### Setting the mean nearest-neighbour distance of Ga4Sb3P (P-43m) by means of strain along [111] under uniaxial stress

At which strain along [111] under uniaxial stress does the mean nearest-neighbour distance of Ga4Sb3P (P-43m) come to 2.4568 Å, within 0.0020 Å? The search answers this with HISS calculations in the unnamed code. Calculations are available only at -4.5, -3, -1.5 and 0 %.

The first run is at 0 %. It gives 2.4980 Å. A result that is too high calls for a change of setting. The change is chosen because stretching a crystal usually moves its atoms apart. −3 % is taken next. It yields 2.4697 Å. The straight line through the last two points gives −4.4 %. The nearest possible setting is −4.5 %. There the value is 2.4573 Å. The target of 2.4568 Å is reached within the tolerance. The search ends after three runs.

The runs described above are listed below in the order in which they were made.

| strain (%) | mean nearest-neighbour distance (Å) |
|---|---|
| 0 | 2.4980 |
| −3 | 2.4697 |
| −4.5 | 2.4573 |